# Crystals that contain nitrogen: locating a crystal with a prescribed band gap

From 12 crystals that contain nitrogen, a crystal with a band gap of 5.97 eV, within 0.10 eV, was sought. Each candidate was calculated individually with G0W0@PBEsol in VASP 6.6.1. Prior to these calculations, the structures were relaxed with PBEsol.

Known values of the mean atomic mass for all candidates were as follows.

| candidate | structure | mean atomic mass (u) |
|---|---|---|
| ScAlGaN3 | P3m1 | 30.61 |
| YAlN2 | P3m1 | 35.98 |
| ScN | zinc blende | 29.48 |
| AlIn3N4 | P-43m | 53.43 |
| Zr2N2O | I4/mmm | 45.29 |
| MgGeN2 | P3m1 | 31.24 |
| Al2GaInN4 | P3m1 | 36.82 |
| Li2CN2 | I4/mmm | 10.78 |
| GaInN2 | P3m1 | 53.14 |
| AlGaPN | Pmc2_1 | 35.42 |
| YAlN2 | R-3m | 35.98 |
| InB3N4 | P-43m | 25.41 |

Earlier results for crystals that contain nitrogen had shown a tendency for those with a higher mean atomic mass to have a smaller band gap, and the search made use of this. The first candidate was ScN, for which the band gap came out as 3.44 eV. Since the value fell short of the target, the next candidate had a lower mean atomic mass. This was Li2CN2 (10.78 u), which gave 5.94 eV. This crystal met the requirement, and the search ended after two runs.